### Which biaxial strain in the (001) plane brings the mean nearest-neighbour distance of Ba2TiSnO6 (P4/mmm) to a set value?

The task is to find the biaxial strain in the (001) plane at which Ba2TiSnO6 (P4/mmm) has a mean nearest-neighbour distance of 2.186 Å, within 0.001 Å. Calculations with r2SCAN in GPAW 26.7.0 provide the answer. Only the settings 0, +0.8, +1.6 and +2.4 % are available for runs.

Run one uses +1.6 % and returns 2.191 Å.

The current value is too high. From physics we know that stretching a crystal usually moves its atoms apart, so +0.8 % is the sensible next choice. It yields 2.186 Å.

The value is within the tolerance, and the search ends after two runs.